Finding the biaxial strain in the (0001) plane that gives MgCd2S3 (P3m1) a set volume per atom

At which biaxial strain in the (0001) plane does MgCd2S3 (P3m1) reach a volume per atom of 24.9 Å³, within 0.1 Å³? PET-OMAD-S calculations in UPET answer this. The calculations can be run at 0, +1.2, +2.4 and +3.6 % and at no other setting.

The run at 0 % comes out at 24.0 Å³. Because stretching a crystal usually gives it more volume, a value that is too low calls for +1.2 %. Result: 24.3 Å³. A linear estimate puts the target at about +3.6 %, so +3.6 % is next and gives 24.9 Å³. The result is close enough to 24.9 Å³, so the search is complete after three runs.